There are 12 crystals of 5 elements to choose from. We want one with a longitudinal speed of sound of 4.1 km/s, give or take 0.1 km/s. Each candidate is calculated in turn with SevenNet-0+D3(BJ) in SevenNet 0.13.0. For each candidate, the volume per atom comes from earlier calculations. They are listed here.

```
candidate             volume per atom (Å³)
YSc3Al4In4N12 (P3m1)                  11.1
Y4AlGaIn4N10 (P2/m)                   12.6
BaSrZrTiO6 (F-43m)                    13.6
CsCdCO3F (P-6m2)                      15.9
AlGa2InSbAs3 (R3m)                    25.4
YScTaNbO8 (P2)                        12.3
NaLi3Ta2Nb2O12 (Cm)                   14.8
BaMgAg2P2O8 (P-3m1)                   12.7
Sr2CaGa3Ge3H3 (R3)                    18.1
Zn2CdHgTe2Se2 (Cmm2)                  28.6
BaSrHfTiO6 (Pmmm)                     13.4
ScTaSiGeO8 (I-4m2)                    10.9
```

A rule of thumb guides the next pick. In earlier results for crystals of 5 elements, those with a larger volume per atom mostly have a lower longitudinal speed of sound. The search begins with BaSrZrTiO6. The calculation gives 7.1 km/s. That is too high. So the next crystal should have a larger volume per atom. We pick AlGa2InSbAs3, with 25.4 Å³. It gives 3.9 km/s. That is too low. So the next crystal should have a smaller volume per atom. We pick Sr2CaGa3Ge3H3, with 18.1 Å³. It gives 3.7 km/s. The result for Sr2CaGa3Ge3H3 moved away from the target, against the rule of thumb. So the volume per atom is not all that counts. The search goes on. To bring the value up, we need a smaller volume per atom. CsCdCO3F has 15.9 Å³ and gives 4.1 km/s. That matches the target of 4.1 km/s. The search ends here, after four runs.